**CaAg5 (P6/mmm): choosing the share of Ag replaced by Pt to reach a target formation energy**

We want to find the share of Ag replaced by Pt at which CaAg5 (P6/mmm) has a formation energy of -0.163 eV/atom, give or take 0.020 eV/atom. The runs use PBEsol in VASP. For this question the available settings are 0, 40, 60, 80 and 100 %. Intermediate values cannot be run.

We start at 60 % and obtain -0.314 eV/atom. Too low so far. We need a second point to see the trend, and a run at 80 % gives -0.392 eV/atom. A linear estimate from the last two runs puts the target near 21 %. We run at 40 %, the closest setting available, and get -0.256 eV/atom. Drawing a straight line through the last two results, we expect the target at about 13 %. The nearest setting we can use is 0 %, and it gives -0.157 eV/atom. Since this is within the tolerance, we stop here.